Which of 9 films that contain titanium has a density of states near the Fermi level of 0.92 states/eV per atom, within 0.02 states/eV per atom? The density of states near the Fermi level is calculated one candidate at a time with PBE in VASP.

Earlier calculations provide the mean nearest-neighbour distance for all candidates. They are listed here.

| candidate | crystal structure | film | mean nearest-neighbour distance (Å) |
|---|---|---|---|
| Ti2Al3Co5(110) | – | 10 Å, Ti at the surface | 2.45 |
| TiAl4(001) | Immm | 21.1 Å | 2.78 |
| TiTaNbC3(010) | Imm2 | 8.9 Å | 2.13 |
| TiNbN2(001) | I4_1/amd | 8.7 Å | 2.13 |
| HfTiVN3(010) | Imm2 | 6.5 Å | 2.07 |
| TiNbRu2(110) | P4/mmm | 8.7 Å | 2.63 |
| TiTaSi4(100) | Amm2 | 7.1 Å | 2.48 |
| TiAl(110) | P4/mmm | 12.0 Å | 2.80 |
| TiNiSi2(100) | Pmn2_1 | 9.5 Å | 2.41 |

The choice is guided by earlier results for films that contain titanium. In these, the density of states near the Fermi level is mostly higher where the mean nearest-neighbour distance is larger.

1. The search begins with TiNbN2(001). The calculated density of states near the Fermi level is 0.52 states/eV per atom.
2. Too low. Next is TiNbRu2(110), whose mean nearest-neighbour distance is larger at 2.63 Å. The result is 0.75 states/eV per atom.
3. To bring the value up, a crystal with a larger mean nearest-neighbour distance is chosen. This is TiAl(110) (2.80 Å), which gives 0.93 states/eV per atom.

This crystal matches the target. No further candidates are needed.